For FeCuP (P-62m), the pressure is sought at which the volume per atom equals 11.33 Å³ within a tolerance of 0.02 Å³. The volume per atom is calculated with MACE-MPA-0 using MACE. Calculations are available only at 0, 2, 4 and 6 GPa.

Starting at 0 GPa, the calculation gives 11.66 Å³.

Because pressure lowers the volume per atom, a value that is too high points to 4 GPa as the next setting. This run gives 11.32 Å³.

With this result inside the tolerance, the search is complete after two runs.

Interpolated between the calculated points, exactly 11.33 Å³ would be attained at about 3.88 GPa.